At which biaxial strain in the (001) plane does the density of Cs2AlGaS4 (C2) reach 3.247 g/cm³, within 0.010 g/cm³? Calculations with PBEsol in GPAW answer this. Calculations are available only at the following settings: -2.4, -1.2, 0, +1.2 and +2.4 %.

Starting at 0 %, the run gives 3.378 g/cm³. So far the result is too high. It is known that stretching a crystal usually lowers its density. The search therefore continues with +1.2 % and obtains 3.313 g/cm³. The linear estimate from the last two runs is about +2.4 %. We take +2.4 %, the nearest setting available, and obtain 3.252 g/cm³. That falls within the tolerance, which ends the search. It took three runs in total.